Using VASP 6.6.1 and LDA, we sought the number of layers at which the band gap of GaSe (R3m) comes to 1.042 eV, with a tolerance of 0.050 eV. The geometries come from an earlier PBE+D3(BJ) relaxation. Runs are available only at 1, 2, 3 and 4 layers.

The first run, at 4 layers, gives 0.904 eV.

With the first run at an extreme setting and its value too low, the search can only continue to one side. 3 layers gives 1.044 eV.

This lies close enough to the target of 1.042 eV, and the search is complete after two runs.